**A crystal with a set band gap among crystals that contain calcium**

Which of 13 crystals that contain calcium has a band gap of 3.42 eV, within 0.30 eV? The band gap is calculated for one candidate at a time, with optB88-vdW in CP2K. Known mean atomic mass of each candidate:

```
candidate           structure  mean atomic mass (u)
CaZrIn10Rh2              Pmmm                   106
CaGe2                  I4/mmm                    62
Ca4Te3S                 Pm-3m                    72
CaC2                   I4/mmm                    21
Ca2ZnN2                I4/mmm                    35
CaS                 rock salt                    36
CaF2                 fluorite                    26
Ca6BiSbN2               Fm-3m                    60
CaIn2                P6_3/mmc                    90
CaYScTe2Se2              P2/m                    84
CsCaF3       cubic perovskite                    46
Ca2ZrHfO6               Fm-3m                    45
Ca2SnPbF8                P4mm                    47
```

Earlier results for crystals that contain calcium show a trend. Those with a higher mean atomic mass mostly have a smaller band gap. This guides the choice of the next candidate.

The search starts with CsCaF3, which gives 7.11 eV. The result is above the target. CaYScTe2Se2 has a higher mean atomic mass (84 u) and is tried next. It gives 0.65 eV. Linear estimate: mean atomic mass about 68 u. Closest left: Ca4Te3S, at 72 u. Value: 1.75 eV. A straight line through the last two results puts the target at a mean atomic mass of about 54 u. Ca6BiSbN2 comes nearest among those left, at 60 u. It gives 0.38 eV. Ca6BiSbN2 went the wrong way. So the mean atomic mass alone does not decide the result. The search continues. Going to a lower mean atomic mass because the value is too low: Ca2SnPbF8, mean atomic mass 47 u, result 3.67 eV. The target was 3.42 eV. This crystal meets it. No further candidates are needed.